For FeNi (P4/mmm), the question is which biaxial strain in the (001) plane yields a mean nearest-neighbour distance of 2.4083 Å, within 0.0020 Å. The answer is sought through LDA calculations performed with Quantum ESPRESSO 7.5. Results can be obtained at -1, 0, +1 and +2 %. Intermediate or additional settings are not available.

At 0 %, the initial calculation yields 2.4329 Å. At this stage the result is too high. It is known that stretching a crystal usually moves its atoms apart. The search therefore moves to -1 %, where the value is 2.4086 Å. The value is sufficiently close to the target of 2.4083 Å, and the search is complete after two runs.